Exercise: the pressure that gives MgZnO2 (C2/m) a chosen minimum direct gap

The minimum direct gap of MgZnO2 (C2/m) is to reach 3.485 eV, within 0.010 eV, by a suitable choice of pressure. Calculations with r2SCAN+D3(BJ)-ATM in the unnamed plane-wave code find it. The search is restricted to 0, 2.5, 5, 7.5 and 10 GPa, since no other settings can be run.

Run 1, at 7.5 GPa, gives 3.442 eV. This is too low, and one run cannot show which way to go, so a second run is made at 10 GPa. It gives 3.515 eV. Between 7.5 GPa and 10 GPa the result passes 3.485 eV, but no available setting lies within the tolerance. Best: 10 GPa, giving 3.515 eV. A straight line through the two results gives about 9.0 GPa for 3.485 eV.